### Target lattice parameter a of Si2GeC (R3m): determination of the share of Si replaced by Sb

At which share of Si replaced by Sb does the lattice parameter a of Si2GeC (R3m) reach 3.7228 Å, within 0.0100 Å? Calculations with PET-OMat-S in UPET answer this. The accessible settings are limited to 0, 7.14, 12.5 and 25 %.

At 7.14 %, the first result is 3.5467 Å. Since the result is too low and the direction is not yet known, a second run at 0 % follows, giving 3.4453 Å. A straight line through the last two runs reaches the target at about 19.5 %. The nearest available setting, 25 %, gives 3.7172 Å. The result is within the tolerance, so the search stops here, after three runs.

All runs described above, in order of execution:

| share replaced (%) | a (Å) |
|---|---|
| 7.14 | 3.5467 |
| 0 | 3.4453 |
| 25 | 3.7172 |